### Finding the pressure that gives HfSi (NiAs type) the wanted density

At which pressure does the density of HfSi (NiAs type) reach 8.868 g/cm³, within 0.020 g/cm³? We answer this with PET-OMat-S calculations in UPET. The workflow accepts only 0, 1.5, 3, 4.5 and 6 GPa as settings, so the answer has to come from this list.

We start at 0 GPa and get 8.537 g/cm³.

So far the result is too low. We know that pressure raises the density, so the next run uses 3 GPa and gives 8.757 g/cm³.

From the last two runs, a linear estimate gives about 4.5 GPa. The nearest setting we can use is 4.5 GPa, and it gives 8.863 g/cm³.

That is close enough to the target of 8.868 g/cm³, and the search ends.